Calculations with PBEsol in VASP 6.6.1 were used to determine at which thickness of a film with (100) faces the surface energy of CoP (Pnma) came to 2.335 J/m², within 0.007 J/m². Only the settings 5, 7.5, 10 and 12.5 Å were available for the runs.

Starting at 5 Å, the first result was 2.446 J/m².

At the outermost setting the value was too high. This left the settings on one side only, and of these 7.5 Å was taken next. It gave 2.406 J/m².

That step moved towards the target without reaching it, and a run further on, at 10 Å, gave 2.331 J/m².

This was within the tolerance, and the search ended there.

Each run described above appears in the table below, ordered by when it was made.

```
thickness (Å)  surface energy (J/m²)
5                              2.446
7.5                            2.406
10                             2.331
```